## Selecting from crystals that contain tin by minimum direct gap

The minimum direct gap is to be 0.886 eV, within 0.020 eV, for one of 13 crystals that contain tin. Candidates are calculated singly with PBE, using GPAW. Structural relaxation had been carried out beforehand with PBE+D3(BJ). For every candidate the mean atomic mass is known in advance:

| candidate | structure | mean atomic mass (u) |
|---|---|---|
| ZrSnS4 | P-3m1 | 56 |
| Sn3Se4S2 | C2/m | 82 |
| Sn4Se5S3 | Cm | 80 |
| TiSn3Se4S4 | P3m1 | 71 |
| SnSeS | P6_3mc | 77 |
| PtSnS4 | P-3m1 | 74 |
| ZnSnO2 | P2_1/m | 54 |
| Sn3SeS5 | R3 | 66 |
| SnS2 | P6_3mc | 61 |
| ZrHfSnS6 | P3m1 | 65 |
| PtSnSe2S2 | C2/m | 89 |
| ZrHfSnSe6 | P3m1 | 96 |
| PtSnSe2S2 | P3m1 | 89 |

Earlier results for crystals that contain tin show that those with a higher mean atomic mass mostly have a smaller minimum direct gap. This guides the choice.

The first candidate is SnSeS. Its minimum direct gap comes out at 0.919 eV. Above target, so the next candidate has a higher mean atomic mass. This is Sn3Se4S2, at 82 u, giving 0.840 eV. Linearly, the target corresponds to a mean atomic mass of about 79 u. Among the remaining crystals, Sn4Se5S3, with 80 u, is nearest. It gives 0.885 eV. That matches the target within the tolerance, and the search is complete after three runs.